Selection of a crystal with a given maximum zone-centre phonon frequency without LO shift from crystals that contain copper

A maximum zone-centre phonon frequency without LO shift of 302.52 cm⁻¹, within 30.00 cm⁻¹, is looked for among 11 crystals that contain copper. Candidates are calculated singly with SevenNet-l3i5 in SevenNet.

For each candidate, the mean atomic mass is known beforehand. These values are listed here.

| candidate | structure | mean atomic mass (u) |
|---|---|---|
| V2FeCuO7 | C2 | 30 |
| Cu5PdSn2 | Pmm2 | 83 |
| Zn2CuO3 | Imm2 | 40 |
| Co3Ni3Cu2 | P4mm | 60 |
| CuIr | P4/mmm | 128 |
| InCuAg2 | Pmm2 | 99 |
| Cu2As2O7 | C2 | 35 |
| Cu4AgPt | Pm | 93 |
| NiCu2Pb | Heusler | 98 |
| AlInCu2O4 | P-3m1 | 42 |
| Mg3Cu2O5 | I4/mmm | 28 |

Among crystals that contain copper, a higher mean atomic mass has mostly been found together with a lower maximum zone-centre phonon frequency without LO shift in earlier results. The choice of the next candidate was guided by this.

CuIr is calculated first, and its maximum zone-centre phonon frequency without LO shift comes out as 192.69 cm⁻¹. The result is below the target. InCuAg2, whose mean atomic mass is lower (99 u), is calculated next, and 159.71 cm⁻¹ is obtained. The result for InCuAg2 moved away from the target, against the rule of thumb, so the mean atomic mass is not all that counts. The search is continued. Since the value is too low, a lower mean atomic mass is looked for. Cu5PdSn2 (83 u) is chosen and gives 203.55 cm⁻¹. Following a straight line through the last two results, a mean atomic mass of about 47 u should fit. AlInCu2O4, with 42 u, is the nearest remaining and gives 741.19 cm⁻¹. Since the value is too high, a higher mean atomic mass is looked for. Co3Ni3Cu2 (60 u) is chosen and gives 306.10 cm⁻¹. This crystal matches the target of 302.52 cm⁻¹ within the tolerance and is taken as the result of the search.